## Looking through crystals that contain indium for a target volume per atom

Among 12 crystals that contain indium, one with a volume per atom of 13.61 Å³, within 0.70 Å³, is wanted. The calculations are done with MACE-MPA-0 in MACE 0.3.16, candidate by candidate. For every candidate, the mean atomic mass is already known. It is given in the following table.

```
candidate    structure  mean atomic mass (u)
Sc6InN7           Immm                    34
NaInCu2O4         Amm2                    41
AlGaInAs3         Imm2                    73
ScZr3GaIn         P3m1                    84
AlGa3In4N8         P-4                    50
AlGa2In2As5        R3m                    77
ScAl2InO6        I-42m                    31
AlGaIn2As4          Cm                    78
GaInSbAs          P3m1                    95
Ga2InBSb4         P3m1                    94
ScAl2InO6          R32                    31
Al2GaInO6           R3                    33
```

We can narrow the search with a trend seen in earlier results for crystals that contain indium: those with a higher mean atomic mass mostly also have a larger volume per atom. For AlGa2In2As5, the first candidate, the calculated volume per atom is 25.97 Å³. Too high. The next choice is NaInCu2O4, with a lower mean atomic mass of 41 u, and it yields 12.12 Å³. The linear estimate from the last two results is a mean atomic mass of about 45 u. The closest remaining candidate is AlGa3In4N8, with 50 u, and it yields 13.54 Å³. Since this is close enough to 13.61 Å³, we have found the crystal and stop here after three runs.